Which of 10 crystals of three elements has a volume per atom of 13.605 Å³, within 0.500 Å³? The volume per atom is calculated for one candidate at a time with MACE-MPA-0 in MACE. The following table gives the mean atomic mass of every candidate, which is known in advance.

| candidate | structure | mean atomic mass (u) |
|---|---|---|
| Zr2TiN3 | Immm | 45.39 |
| MgZnO2 | Amm2 | 30.42 |
| LaScO3 | R3c | 46.37 |
| Ga3Ni9C | P4/mmm | 57.65 |
| HfSnS4 | Imma | 70.91 |
| Cd4TeS3 | R-3m | 84.18 |
| Ni3Au3Sn2 | R-3m | 125.55 |
| Sr2AlO4 | I4/mmm | 38.03 |
| Sc3InN4 | C2/m | 38.21 |
| ZrVSi2 | Pmc2_1 | 49.58 |

In earlier results for crystals of three elements, the volume per atom mostly rises with the mean atomic mass, so that a higher mean atomic mass goes with a larger volume per atom. The candidates are chosen accordingly.

For the first candidate, HfSnS4, the calculation gives 23.937 Å³. Because the value is too high, the search turns to Sr2AlO4, which has a lower mean atomic mass (38.03 u). The calculation gives 13.378 Å³. With this result inside the tolerance, the crystal is identified, and the workflow stops after two runs.